Question: which of 11 crystals that contain magnesium has a formation energy of −2.084 eV/atom, within 0.070 eV/atom? The formation energy is calculated with PBEsol in VASP 6.6.1, one candidate at a time.

For each candidate, the volume per atom from earlier calculations is as follows.

| candidate | volume per atom (Å³) |
|---|---|
| SrCaMg4Sb4 (P2/m) | 28.800 |
| Cs3Mg3BrCl8 (Cm) | 27.252 |
| Sr2MgS3 (P-3m1) | 23.357 |
| MgZnS2 (R3m) | 20.842 |
| Mg2SnO3 (P-3m1) | 11.350 |
| MgCdSe2 (Pmn2_1) | 27.155 |
| MgGaInO4 (R3m) | 11.679 |
| Mg2Hg2GePb3As8 (C2) | 28.221 |
| Mg3SiO (Pm-3m) | 14.664 |
| SrMgGe (half-Heusler) | 28.234 |
| Mg2ZnCdSe4 (P3m1) | 25.711 |

Trend for crystals that contain magnesium from earlier results: larger volume per atom, mostly higher formation energy. The search follows this trend. Sr2MgS3 is taken first. Result: −1.897 eV/atom. The result is too high. MgZnS2, with a smaller volume per atom of 20.842 Å³, follows and gives −1.095 eV/atom. For MgZnS2 the value departs from the target despite its volume per atom. Factors other than volume per atom play a role, and the search goes on. Since the result exceeds the target, the search turns to Mg2SnO3, whose volume per atom is smaller, at 11.350 Å³. Its result is −2.077 eV/atom. This crystal satisfies the tolerance for the target value −2.084 eV/atom, which ends the search after three runs.